Which of 11 crystals that contain indium has a formation energy of -1.2864 eV/atom, to within 0.0500 eV/atom? We calculate the formation energy one candidate at a time with MACE-MPA-0 in MACE 0.3.16. For each candidate the volume per atom is already known from earlier calculations:

| candidate | structure | volume per atom (Å³) |
|---|---|---|
| In2Ni3Sb2 | Cm | 18.40 |
| TiInO3 | cubic perovskite | 12.22 |
| Ti4In2NO | P-3m1 | 14.53 |
| AlIn5PN5 | P3m1 | 16.50 |
| ScGa3In2N6 | P31m | 13.56 |
| Al2In3As5 | Imm2 | 26.93 |
| ScGa2InSe6 | Imm2 | 26.44 |
| GaIn2Cu3O6 | C2/m | 13.37 |
| Al2In3Sb5 | C2 | 33.37 |
| AlGa2In3Sb6 | P31m | 32.91 |
| InAuSn | I4/mmm | 24.16 |

Earlier work on crystals that contain indium shows that their formation energies mostly grow with their volumes per atom, so the volume per atom of a candidate is a fair guide to its formation energy.

For In2Ni3Sb2, the first candidate, the formation energy is -0.1890 eV/atom. Since the value is too high, we move to TiInO3, which has a smaller volume per atom (12.22 Å³). The result is -2.2042 eV/atom. A straight line through the last two points reaches the target at a volume per atom near 15.03 Å³. The best match left is Ti4In2NO, with a volume per atom of 14.53 Å³, which gives -1.2478 eV/atom. This crystal is the one we were looking for.